### Searching among crystals of four elements for a given effective hole mass

The search concerns 12 crystals of four elements. The aim is to find one with an effective hole mass of 0.4 mₑ ± 0.1 mₑ, calculating the candidates one at a time with BLYP in Quantum ESPRESSO 7.5. The geometries come from an earlier relaxation with PBEsol.

Earlier calculations give the minimum direct gap for every candidate. The values are as follows.

```
candidate	structure	minimum direct gap (eV)
HfTiSn2O8	P-1	2.1
Al2GaInN4	P3m1	1.4
TiSiSn2O8	P-1	2.1
LiZnPTe4	I-4	1.1
ScIn3B2N6	Cm	0.6
LiZnPSe4	I-4	2.0
ScAl2In3N6	Cm	1.5
ScAl2BiO6	I-42m	2.8
Sc3Al2InN6	P3m1	2.2
Al2Ga3InN6	P3m1	1.2
LiZnPS4	I-4	3.1
Y3Al2InN6	P3m1	1.5
```

The choice is guided by earlier results for crystals of four elements. In these, a larger minimum direct gap mostly accompanies a larger effective hole mass. The calculation for Y3Al2InN6, the first candidate, yields 0.8 mₑ. This is too high, so a crystal with a smaller minimum direct gap is next: LiZnPTe4, with 1.1 eV. It gives 0.5 mₑ. The search is complete. This crystal is the one that was looked for.